**Determination of the biaxial strain in the (0001) plane that sets the in-plane stress of CoCu6Pt (P-6m2)**

The task is to find the biaxial strain in the (0001) plane at which the in-plane stress of CoCu6Pt (P-6m2) reaches 3.91 GPa, within 0.40 GPa. This is determined by calculations with MACE-MPA-0 in MACE. Runs are limited to -1.5, -0.75, +0.75 and +1.5 %.

The first run, at +0.75 %, gives 2.05 GPa. Given that the present value is too low and that more stretching needs more tensile stress, the appropriate next setting is +1.5 %. It gives 3.88 GPa. This meets the target of 3.91 GPa within the tolerance, and the search stops here.